The question is which strain along [100] under uniaxial stress gives Mg2ZnCdO4 (Pm) a volume per atom of 12.941 Å³, with a tolerance of 0.005 Å³. MACE-MPA-0+D3(BJ) calculations in MACE 0.3.16 settle it. The available settings are -0.8, 0, +0.8 and +1.6 %. No other setting can be run.

A first run at 0 % yields 12.974 Å³.
It is known that stretching a crystal usually gives it more volume. Because the current value is too high, the next run used −0.8 % and obtained 12.942 Å³.
Since the result is within the tolerance, the search ends.